**Matching a specified ionisation energy among films with (0001) faces**

Objective: identify which of 11 films with (0001) faces has an ionisation energy of 8.4 eV, within 0.2 eV. The ionisation energy is calculated for one candidate at a time with PBE in CP2K 2026.2. The crystal structures were relaxed beforehand with PBEsol. The band gap of each candidate, known from earlier calculations, is listed below.

```
candidate	crystal structure	film	band gap (eV)
AlGaO3(0001)	R-3	17.7 Å	3.827
Mg2Pt3O8(0001)	R-3m	9.7 Å	1.796
Si15P2N18(0001)	–	7 Å, P at the surface	1.453
LaCl3(0001)	P6_3/m	8.6 Å	4.572
LiNbO3(0001)	R-3	14.2 Å	3.985
In2O3(0001)	R-3c	12.1 Å	1.306
Sr3AlN3(0001)	P6_3/m	13.3 Å	0.655
Sn3N4(0001)	P6_3/m	6.9 Å	0.223
Na3Sb(0001)	P6_3/mmc	18.9 Å	0.579
Sc2O3(0001)	R-3c	7.1 Å	4.867
GeO2(0001)	P3_221	19.0 Å	3.396
```

For films with (0001) faces, earlier results indicate that band gap and ionisation energy mostly rise together: a larger band gap goes with a higher ionisation energy. This relation is used to select candidates.

1. Run 1, Mg2Pt3O8(0001): 7.0 eV.
2. Below target. Selecting a larger band gap: GeO2(0001), band gap 3.396 eV, result 8.4 eV.

This crystal is the one sought, and the search ends.